# Finding a suitable Debye temperature among crystals of three elements

Here the question is which of 9 crystals of three elements reaches a Debye temperature of 130.7 K, within 20.0 K. The candidates are calculated with MACE-MPA-0 in MACE, one at a time. Each candidate's mean atomic mass is known in advance. The values are as follows.

| candidate | structure | mean atomic mass (u) |
|---|---|---|
| TiOsTe | half-Heusler | 122 |
| NiReBi | half-Heusler | 151 |
| HfCu2Se3 | C2/m | 90 |
| NiPtRu6 | P-6m2 | 108 |
| Cr2WSi6 | C222 | 51 |
| La3AlN | Pm-3m | 92 |
| NbMo2Si6 | C222 | 50 |
| AlCo6Cu | P4/mmm | 56 |
| CdSnAs2 | P-4m2 | 95 |

Among crystals of three elements, earlier results show a general pattern: where the mean atomic mass is higher, the Debye temperature is mostly lower. This helps guide the search.

For the first candidate, TiOsTe, the Debye temperature is 278.4 K. This is above the target. A higher mean atomic mass should help. NiReBi has a mean atomic mass of 151 u, and its result is 129.9 K. With this result the search ends: this crystal is the one that was looked for.